## Si3Ge3Sn2 (Cm): volume per atom against strain along [100] under uniaxial stress

At which strain along [100] under uniaxial stress does the volume per atom of Si3Ge3Sn2 (Cm) reach 25.141 Å³, to within 0.008 Å³? Calculations with GFN1-xTB in tblite 0.8.0 answer this. The choice is restricted to -0.5, 0, +0.5 and +1 %.

The first run, at 0 %, gives 25.083 Å³.

The value so far is too low. Since stretching a crystal usually gives it more volume, the next setting is +0.5 %, on the side this points to. It gives 25.139 Å³. The result is within the tolerance. The search is complete after two runs.